Which of 12 crystals that contain lutetium has a Young's modulus of 103 GPa, to within 4 GPa? To answer this, the Young's modulus is calculated candidate by candidate with MACE-MPA-0, using MACE 0.3.16. Values of the mean nearest-neighbour distance from earlier calculations are available for all candidates and are listed below.

```
candidate  structure  mean nearest-neighbour distance (Å)
LuMg       CsCl type                               3.2328
LuSc3S4        Pm-3m                               2.6315
LaLuBiP          R3m                               2.9583
LuGa3O6           Cm                               1.9064
LuAl2BiO6      Fm-3m                               2.0252
LuPdGe        P6_3mc                               2.6904
LuBiO3          P3m1                               2.2913
LuYO3           C2/m                               2.2300
Ce2LuYO6          Pm                               2.2876
LuScGe2O7         C2                               1.8356
Na2LaLuS4       C2/m                               2.7871
LuAl3       P6_3/mmc                               2.8204
```

For crystals that contain lutetium, earlier results indicate that a larger mean nearest-neighbour distance mostly comes with a lower Young's modulus, so the next candidate is picked accordingly.

The search starts with LuGa3O6, whose Young's modulus is calculated to be 148 GPa. Since the result lies above the target, we turn to a crystal with a larger mean nearest-neighbour distance, namely LuYO3 at 2.2300 Å. It gives 137 GPa. From the last two results on a straight line, the target lies at about 3.2302 Å in mean nearest-neighbour distance. The run on LuMg (3.2328 Å) gives 60 GPa. The straight line through the last two results hits the target near 2.6728 Å in mean nearest-neighbour distance. Of the crystals left, LuPdGe is nearest, with 2.6904 Å. It comes out at 105 GPa. The crystal therefore matches the target within the tolerance and is the one the search was looking for.